Which of 12 crystals that contain selenium has a density of 5.3 g/cm³, within 0.1 g/cm³? I calculate the density with PBE in VASP, one candidate at a time.

I already have the mean atomic mass for every candidate, as listed here.

```
candidate    structure  mean atomic mass (u)
Ni3Se2S           P3m1                 61.01
CsGaTeSe          Pmm2                102.30
Cd2HgSe3          P3m1                110.39
Sn3SeS2           C2/c                 83.20
HgAsSe2           R-3m                108.36
Hg5SeS4            R3m                121.02
Sr2Zr2Se3O3       Pmmm                 64.26
NaBSe2            Amm2                 47.94
Pt2Sn2SeS7          Cm                 77.58
Cd3TeSeS            Cc                 95.98
Cd4TeSeS2           Pm                 90.04
Ga2FeSe4         I-42m                 73.03
```

My choice was guided by earlier results for crystals that contain selenium. In these, a higher mean atomic mass mostly comes with a higher density.

Starting with Cd2HgSe3, I obtain a density of 6.1 g/cm³. That is too high, so I take a crystal with a lower mean atomic mass next: Cd3TeSeS, with 95.98 u. It gives 5.2 g/cm³. This is the crystal I was looking for.